### Search over the share of Ge replaced by C for a target shear modulus in Si5Ge6Sn (Pm)

Objective: the share of Ge replaced by C at which Si5Ge6Sn (Pm) has a shear modulus of 51.37 GPa, to within 4.00 GPa. Method: PBEsol as implemented in the unnamed plane-wave code. Calculations are available only at the following settings: 0, 50, 83.3 and 100 %.

The search starts at 100 %, giving 158.11 GPa. With the first result, obtained at the end of the range, exceeding the target, the remaining candidates all lie on one side. 50 % follows and yields 61.05 GPa. The change was in the right direction but insufficient. Continuing to 0 % gives 51.04 GPa. As this is within tolerance of the target value, no further runs are needed. Interpolation between runs gives exactly 51.37 GPa at about 1.6 %.